I want the biaxial strain in the (0001) plane at which the density of Ga3InSb2As2 (P3m1) reaches 5.203 g/cm³, within 0.010 g/cm³. I calculate it with AM05 in SIESTA. The available settings are 0, +0.8, +1.6 and +2.4 %, and nothing in between.

I start at 0 %. It gives 5.401 g/cm³.

I need to correct a value that is too high. Given that stretching a crystal usually lowers its density, the setting to try is +1.6 %. It yields 5.266 g/cm³.

From a straight line through the last two runs: about +2.35 %. Next run at +2.4 %, the closest I can use. Result: 5.201 g/cm³.

That is within the tolerance, so I stop here.